At what pressure does the mean nearest-neighbour distance of LuSc2AlO6 (P-6m2) reach 2.0012 Å, to within 0.0010 Å? We answer this with calculations using r2SCAN in the unnamed plane-wave code. The settings at which a run can be made are 0, 1.5, 3 and 6 GPa, and none besides.

At 0 GPa the calculation gives 2.0065 Å.

Our value is too high at this stage. Since pressure usually brings the atoms closer together, the next setting to try is 1.5 GPa, and it gives 2.0015 Å. That result is close enough to the target of 2.0012 Å, and the search ends after two runs.